For HfSn3Se6S2 (P3m1), what biaxial strain in the (0001) plane gives a density of 6.11 g/cm³ within 0.01 g/cm³? Calculations with PBE+D3(BJ), done in GPAW, will tell us. The available settings are -0.8, 0, +0.8 and +1.6 %. Any answer therefore has to be one of these values.

To start, we try 0 %, which gives 6.05 g/cm³.

The result so far is too low. Since stretching a crystal usually lowers its density, the next setting should lie on the side that corrects this, so we ran -0.8 %, which gave 6.11 g/cm³.

This result meets the target within the tolerance, so we stopped the search at this point.